Which pressure gives InB5N6 (P-62m) a minimum direct gap of 1.725 eV, allowing 0.030 eV? The answer comes from calculations with rev-vdW-DF2, run in VASP 6.6.1. Runs can only be done at 0, 2, 4 and 6 GPa. Nothing in between is available.

The search begins at 0 GPa, with a result of 2.298 eV. With the first run at an extreme setting giving too high a value, there was only one way to go, and 4 GPa was run next, giving 1.884 eV. From a linear estimate through the last two points, the target lies near 5.5 GPa. The closest available setting, 6 GPa, yields 1.735 eV. That is close enough to the target of 1.725 eV, so the search stops here after three runs.